# Screening crystals that contain sulfur by density

This search covers 8 crystals that contain sulfur. The goal is a density of 3.6 g/cm³, within 0.1 g/cm³. Each candidate is calculated in turn with PBE in the unnamed plane-wave code. The mean atomic masses of all candidates are known in advance. They are shown below.

```
candidate     structure  mean atomic mass (u)
Li2S       antifluorite                 15.31
PbS              P3_212                119.63
ZnS                Cmmm                 48.72
Mg2ZnS3           I-4m2                 35.03
Ti5Si2S          I4/mcm                 40.95
ZrS3           P6_3/mmc                 46.85
Sn3SeS2           P-3m1                 83.20
Sc2SO            P4/mmm                 34.49
```

The choice of candidate relies on earlier results for crystals that contain sulfur. In those results, the density is mostly higher where the mean atomic mass is higher.

For ZrS3, the first candidate, the density is 4.5 g/cm³. The value exceeds the target. The search moves to a lower mean atomic mass. Sc2SO has 34.49 u and gives 3.9 g/cm³. This lies above the target. Next is Li2S, whose mean atomic mass is lower, at 15.31 u. Its result is 1.6 g/cm³. The search stops with no crystal found. To fit, a crystal would need a mean atomic mass of at least 15.31 u and at most 34.49 u. This follows from the results of three runs and from the rule used to pick candidates. No remaining candidate has such a mean atomic mass. The nearest value came from Sc2SO, which has 3.9 g/cm³.